Search for a specific formation energy among crystals that contain lithium

To find a formation energy of -0.839 eV/atom, within 0.080 eV/atom, among 10 crystals that contain lithium, I ran r2SCAN calculations in VASP for one candidate after another. Listed here is the volume per atom of each candidate, as obtained in earlier calculations.

```
candidate,structure,volume per atom (Å³)
LiZnAs,half-Heusler,17.2
Li6BiSb,R-3m,18.0
LiLu2Pt,Heusler,20.1
Li2SnF6,P-31m,10.5
Li7NbAs4,C2/c,18.6
LiCuCl2,R-3m,16.5
LiInO,P4/mmm,13.3
Li7BiO6,R3,9.7
LiTa2AgO6,Cmmm,11.8
LiHg3,P6_3/mmc,21.6
```

Earlier results for crystals that contain lithium show that those with a larger volume per atom mostly also have a higher formation energy, and this is used to guide the choice of candidates.

The first candidate is LiHg3, with a calculated formation energy of -0.210 eV/atom. That is too high, so the next candidate should have a smaller volume per atom: Li7NbAs4, at 18.6 Å³. It gave -0.846 eV/atom. The result agrees with -0.839 eV/atom, which identifies this crystal as the one sought.